### Matching a band gap within crystals of four elements

This search goes through 9 crystals of four elements until one reaches a band gap of 1.88 eV within 0.07 eV. Calculations use rSCAN in VASP 6.6.1, one candidate at a time. Before these calculations, all structures had been relaxed with PBEsol.

Known values of the mean atomic mass for the candidates:

| candidate | mean atomic mass (u) |
|---|---|
| Sc2ZnAuGe2 (Pmm2) | 82.9 |
| MgGa2SnN4 (Pm) | 42.3 |
| AlFeBi2O6 (R3) | 59.7 |
| Li2Ta3MnO8 (R3m) | 52.8 |
| Sc3Ta3Ga2N2 (Amm2) | 84.5 |
| SnGeSiC (R3m) | 57.9 |
| GaInAsP (P3m1) | 72.6 |
| AlGa3In2P6 (Cm) | 54.3 |
| TiGe2SnO6 (P4/mmm) | 40.8 |

In earlier results for crystals of four elements, the band gap is mostly smaller where the mean atomic mass is higher. The search relies on this within these crystals.

We start with Sc2ZnAuGe2. Its band gap comes out as 0.00 eV. Since the value is too low, we choose MgGa2SnN4, whose mean atomic mass is lower at 42.3 u. The result is 1.33 eV. Below the target, so the search turns to a lower mean atomic mass. TiGe2SnO6, at 40.8 u, yields 1.88 eV. This crystal matches the target of 1.88 eV, and the search ends after three runs.